# How pressure controls the density of MnNi (CsCl type)

Calculations in GPAW 26.7.0 with PBE are used here. They should find the pressure at which MnNi (CsCl type) reaches a density of 7.928 g/cm³, within 0.030 g/cm³. The choice of settings is fixed. Calculations can be done at 0, 4, 8 and 16 GPa, and at no other values.

The first run, at 0 GPa, gives 7.582 g/cm³. Here the result is too low. It is known that pressure raises the density. Following this, we try 4 GPa. It yields 7.778 g/cm³.

A straight line through the last two runs reaches the target near 7.1 GPa. The closest available setting is 8 GPa. It gives 7.947 g/cm³. That is close enough to 7.928 g/cm³. The search stops after three runs.

Here are the runs, in the order in which they were carried out.

```
pressure (GPa),density (g/cm³)
0,7.582
4,7.778
8,7.947
```